Finding the biaxial strain in the (001) plane that gives ZrGeO4 (I4_1/a) its wanted mean nearest-neighbour distance

The task: find the biaxial strain in the (001) plane that gives ZrGeO4 (I4_1/a) a mean nearest-neighbour distance of 1.799 Å, within 0.002 Å. We use rigid-ion Morse in LAMMPS. Only the settings -1.5, -0.75, 0, +0.75 and +1.5 % are available for a run, and the search stays within them.

A first run at 0 % returns 1.815 Å. At this point the value is too high. The next run uses -1.5 %, because stretching a crystal usually moves its atoms apart, and it gives 1.800 Å. With this value inside the tolerance, no further run is needed.